Selection of a crystal by surface energy from films with (0001) faces

We sought, among 14 films with (0001) faces, a crystal with a surface energy of 0.88 J/m² to within 0.09 J/m². Candidates were calculated one after another with MEAM using LAMMPS 22 Jul 2025.

The following table gives the mean nearest-neighbour distance of the candidates, taken from earlier calculations.

```json
[
  {"candidate": "Al3Ni2(0001)", "crystal structure": "P-3m1", "film": "19.7 Å", "mean nearest-neighbour distance (Å)": 2.45},
  {"candidate": "Pb(0001)", "crystal structure": "hcp", "film": "14.6 Å", "mean nearest-neighbour distance (Å)": 3.43},
  {"candidate": "TiPd3(0001)", "crystal structure": "P6_3/mmc", "film": "6.8 Å", "mean nearest-neighbour distance (Å)": 2.74},
  {"candidate": "Ir(0001)", "crystal structure": "hcp", "film": "15.6 Å", "mean nearest-neighbour distance (Å)": 2.71},
  {"candidate": "Rh(0001)", "crystal structure": "hcp", "film": "6.5 Å", "mean nearest-neighbour distance (Å)": 2.68},
  {"candidate": "Pd(0001)", "crystal structure": "hcp", "film": "11.4 Å", "mean nearest-neighbour distance (Å)": 2.74},
  {"candidate": "CoNi2(0001)", "crystal structure": "CdI2 type", "film": "18.0 Å", "mean nearest-neighbour distance (Å)": 2.47},
  {"candidate": "TiNi3(0001)", "crystal structure": "P6_3/mmc", "film": "14.4 Å", "mean nearest-neighbour distance (Å)": 2.51},
  {"candidate": "Co(0001)", "crystal structure": "hcp", "film": "10.1 Å", "mean nearest-neighbour distance (Å)": 2.46},
  {"candidate": "Li(0001)", "crystal structure": "R-3m", "film": "7.4 Å", "mean nearest-neighbour distance (Å)": 3.02},
  {"candidate": "CoNi3(0001)", "crystal structure": "P6_3/mmc", "film": "4.0 Å", "mean nearest-neighbour distance (Å)": 2.41},
  {"candidate": "Ag(0001)", "crystal structure": "R-3m", "film": "7.0 Å", "mean nearest-neighbour distance (Å)": 2.84},
  {"candidate": "Ti(0001)", "crystal structure": "P6/mmm", "film": "4.7 Å", "mean nearest-neighbour distance (Å)": 2.76},
  {"candidate": "LiMg2(0001)", "crystal structure": "P6_3/mmc", "film": "22.7 Å", "mean nearest-neighbour distance (Å)": 3.01}
]
```

Among films with (0001) faces, a larger mean nearest-neighbour distance has mostly been found together with a lower surface energy in earlier results, and the selection of candidates was guided accordingly.

We began with TiNi3(0001), for which the surface energy is 2.10 J/m². With the value above the target, the search moved to LiMg2(0001), a crystal with a larger mean nearest-neighbour distance (3.01 Å), which gives 0.72 J/m². Since the result is too low, Ag(0001), whose mean nearest-neighbour distance is smaller at 2.84 Å, was calculated next, giving 0.82 J/m². With the tolerance met, this crystal is identified as the one sought.